### Searching crystals of space group Cm that contain sulfur for a given density

Out of 11 crystals of space group Cm that contain sulfur, which one has a density of 4.83 g/cm³, within 0.10 g/cm³? We calculate density one candidate at a time with PBE in the unnamed code.

The table below gives the mean atomic mass for all candidates, known in advance.

| candidate | mean atomic mass (u) |
|---|---|
| Mg5HgSe2S4 | 50.69 |
| MgHgS2 | 72.25 |
| Ta3Se2S2 | 109.27 |
| MgCd5S6 | 64.89 |
| MgHg5S6 | 101.63 |
| MgZn5S6 | 45.30 |
| LaTa2AlS8 | 65.36 |
| Cd6TeSe2S3 | 88.02 |
| Zn4Cd2TeSe2S3 | 72.34 |
| Ba4Cu2S3O3 | 68.38 |
| ZnHgS2 | 82.52 |

Here's a helpful pattern: among crystals of space group Cm that contain sulfur, the mean atomic mass and the density tend to rise together. A higher mean atomic mass mostly means a higher density.

Starting with MgZn5S6, the result is 3.64 g/cm³.

This is too low. A crystal with a higher mean atomic mass is next. This is MgCd5S6, with a mean atomic mass of 64.89 u. It gives 4.22 g/cm³.

The linear estimate from the last two results says mean atomic mass should be about 85.49 u. We take Cd6TeSe2S3, with 88.02 u, the closest left, and get 5.07 g/cm³.

A linear estimate from the last two runs points to a mean atomic mass of around 81.49 u. So next is ZnHgS2, at 82.52 u, and the result is 5.88 g/cm³.

So ZnHgS2 took us further from the target, even though mean atomic mass said otherwise. Mean atomic mass is only a rough guide, and the search continues. Since the result is above the target, we pick MgHgS2 with its lower mean atomic mass of 72.25 u. That gives 4.82 g/cm³.

So this is the crystal we were looking for.